The aim was an electron affinity of 6.45 eV for AgIO4 (I-42m), within 0.03 eV, by adjusting the thickness of a film with (100) faces. All runs were r2SCAN calculations in VASP. These calculations start from structures relaxed earlier with PBEsol. Bear in mind that the only settings available for runs are 5.2, 7.8, 10.4 and 13 Å.

I started at 7.8 Å, which gave 6.23 eV.

Too low, then, though from one point there's no telling which way to go. I therefore did a second run at 10.4 Å, which came out at 6.30 eV.

Since the value moved towards the target without reaching it, I carried on in the same direction to 13 Å, which gave 6.47 eV.

That falls within the tolerance, so no further runs were needed.